The question is which strain along a shortest lattice vector under uniaxial stress brings the film height of GeBi2Te4 (single layer) to 11.293 Å, within 0.006 Å. Calculations with r2SCAN in VASP answer it. The available settings are -1, 0, +1 and +2 %. No others can be run.

Starting at +2 % yields 11.252 Å.

The first setting lay at the edge of the range. The resulting value was too low. The search could only continue in one direction. It continued with 0 %. The value there is 11.343 Å.

A straight line through the last two runs reaches the target near +1.1 %. The nearest available setting is +1 %. It gives 11.293 Å.

This is within the tolerance. The search ends.